The aim was to find the thickness of a film with (11-20) faces at which the mean nearest-neighbour distance of PtRh (R-3m) reached 2.639 Å, within 0.002 Å. Each run was a PBEsol calculation in Quantum ESPRESSO. Runs were possible only at 5.4, 6.8, 8.2 and 9.5 Å.

The first run, at 5.4 Å, gave 2.601 Å. Because the first run had already used an extreme setting and its value was too low, the search could only move in one direction. The next run used 6.8 Å, which gave 2.611 Å. This moved toward the target without reaching it, so the search continued in the same direction to 8.2 Å, which gave 2.621 Å. Still short of the target, the search went further in the same direction, to 9.5 Å. The value there was 2.640 Å. This met the target within the tolerance. In all, four runs were made.